The question here is at which biaxial strain in the (001) plane the volume per atom of SiC (zinc blende) reaches 10.10 Å³, within 0.02 Å³, and we answer it with EDIP calculations in LAMMPS 22 Jul 2025. Runs are only possible at the following settings: -3, -2, -1 and 0 %.

The first run, at 0 %, gives 10.38 Å³. Our current value is too high. Physics points the way here: stretching a crystal usually gives it more volume. Following that, we moved to -1 % and obtained 10.24 Å³. A linear estimate based on the last two runs suggests about -2.0 %, so the next run is at -2 %, which comes out at 10.10 Å³. This lies within the tolerance of the target, so the search ends here, after three runs.